From 10 crystals that contain vanadium, a crystal is to be identified whose formation energy is -2.16 eV/atom, within 0.09 eV/atom. The formation energy is obtained one candidate at a time from PBEsol calculations in Quantum ESPRESSO 7.5. For each candidate, the volume per atom has already been calculated. The values are as follows.

<table>
<tr><th>candidate</th><th>volume per atom (Å³)</th></tr>
<tr><td>ScVAlAs (Pm)</td><td>16.271</td></tr>
<tr><td>TiTaVC2 (R3m)</td><td>11.337</td></tr>
<tr><td>TaVS5 (I4mm)</td><td>30.877</td></tr>
<tr><td>VW2MoO10 (Cm)</td><td>12.765</td></tr>
<tr><td>MgTaVO6 (Cm)</td><td>11.618</td></tr>
<tr><td>NbVO4 (Cmmm)</td><td>10.707</td></tr>
<tr><td>VGeO4 (Cmmm)</td><td>9.560</td></tr>
<tr><td>ZrVN2 (P-6m2)</td><td>10.015</td></tr>
<tr><td>VWMoC (P3m1)</td><td>12.784</td></tr>
<tr><td>VCl2 (fluorite)</td><td>18.886</td></tr>
</table>

Since earlier results for crystals that contain vanadium show that a larger volume per atom mostly accompanies a higher formation energy, this relation serves as a guide in choosing among the candidates.

1. For ScVAlAs, the first candidate, the calculation gives -0.42 eV/atom.
2. The value is too high. Taking VGeO4 next, whose volume per atom is 9.560 Å³ and thus smaller, gives -2.08 eV/atom.

The search is thus complete: this crystal meets the requirement within the tolerance.